**Finding the pressure that sets the lattice parameter a of BaCaSeO (P4/mmm)**

We wish to know the pressure at which the lattice parameter a of BaCaSeO (P4/mmm) comes to 3.93 Å, give or take 0.01 Å. Calculations with PBE, carried out in SIESTA 5.4.2, will settle the question. Runs are available at 0, 1.5, 3 and 4.5 GPa only, so the answer must be sought among these settings.

We begin at 0 GPa and obtain 4.01 Å. As the current value is too high and pressure usually shortens the lattice parameters, the search moves to 1.5 GPa. This gives 3.98 Å. The straight line through the last pair of points crosses the target at about 4.0 GPa, so the next run is at 4.5 GPa, the nearest setting. It yields 3.93 Å. The value is now close enough to 3.93 Å, and no further runs are needed.